**Search over strain along [110] under uniaxial stress for a set mean nearest-neighbour distance in ScInN2 (P4/mmm)**

Question: which strain along [110] under uniaxial stress brings the mean nearest-neighbour distance of ScInN2 (P4/mmm) to 2.302 Å, within 0.001 Å? Method: PET-OMat-S in UPET. Only 0, +1.2, +2.4 and +3.6 % can be used as settings.

The search starts at +3.6 %. The result there is 2.285 Å. The first run sat at the edge of the available settings. It came out too low. Settings on only one side are left to try. The run with +1.2 % gives 2.296 Å. A straight line through the last two runs reaches the target at about −0.1 %. The nearest available setting is 0 %. It gives 2.303 Å. The result meets the target within the tolerance. No further runs are needed.